### Looking for a target formation energy among crystals that contain magnesium

Goal: among 12 crystals that contain magnesium, find one whose formation energy is -0.87 eV/atom, allowing 0.10 eV/atom either way. We run SevenNet-l3i5 in SevenNet for one candidate at a time. For each candidate, the volume per atom is already known from earlier calculations:

```json
[
  {"candidate": "MgSb2O6 (P4_2/mnm)", "volume per atom (Å³)": 11.65},
  {"candidate": "Mg3Sb2 (Pn-3m)", "volume per atom (Å³)": 29.93},
  {"candidate": "MgSiO3 (R-3)", "volume per atom (Å³)": 9.06},
  {"candidate": "MgZnSe2 (Cmmm)", "volume per atom (Å³)": 26.56},
  {"candidate": "MgSiAs2 (I-42d)", "volume per atom (Å³)": 24.10},
  {"candidate": "MgZn2S3 (P3m1)", "volume per atom (Å³)": 21.16},
  {"candidate": "MgTiO3 (R-3)", "volume per atom (Å³)": 10.55},
  {"candidate": "Mg3Ag2P2Te (P4/mmm)", "volume per atom (Å³)": 19.99},
  {"candidate": "MgAl2O4 (I4/mmm)", "volume per atom (Å³)": 10.05},
  {"candidate": "MgCdTe2 (I-42d)", "volume per atom (Å³)": 35.41},
  {"candidate": "MgZn4HgO6 (Cm)", "volume per atom (Å³)": 13.29},
  {"candidate": "MgCdSn2O6 (R3)", "volume per atom (Å³)": 12.60}
]
```

Among crystals that contain magnesium, a larger volume per atom has mostly gone together with a higher formation energy in earlier results, which helps guide the choice here.

Starting with Mg3Sb2, we get -0.30 eV/atom.

That is too high, so we pick a crystal with a smaller volume per atom next: MgZnSe2, whose volume per atom is 26.56 Å³. It gives -0.93 eV/atom.

The result falls inside the tolerance, so this crystal is the one we were after.